### Finding the biaxial strain in the (10-10) plane that gives BaO (NiAs type) a chosen band gap

At which biaxial strain in the (10-10) plane does the band gap of BaO (NiAs type) reach 2.362 eV, within 0.006 eV? Calculations with PBEsol in VASP 6.6.1 answer this. Calculations can be run only at the settings -3, -2, -1 and 0 %, so the answer has to be taken from among these values.

The result of the first run, at 0 %, is 2.434 eV. The first run used a setting at one end of the available range, and its result was too high. Only settings on one side of it remain, so the next run uses -2 %, which gives 2.360 eV.

This is within the tolerance of the target, so the search ends after two runs. Between the runs, the value would equal 2.362 eV at roughly -1.95 %.